Using r2SCAN in VASP, we vary the pressure for Ta3Si5 (P4/mmm) until its density comes to 9.79 g/cm³, within 0.04 g/cm³. Keep in mind that runs can be done only at 0, 5, 10 and 15 GPa.

At 0 GPa, the first result is 9.50 g/cm³. Our value is too low. It is known that pressure raises the density. Following that, we try 10 GPa and obtain 10.03 g/cm³. A straight line through the two latest results hits the target at about 5.5 GPa. The closest setting is 5 GPa, with a result of 9.77 g/cm³. This is within the tolerance, so the search ends here.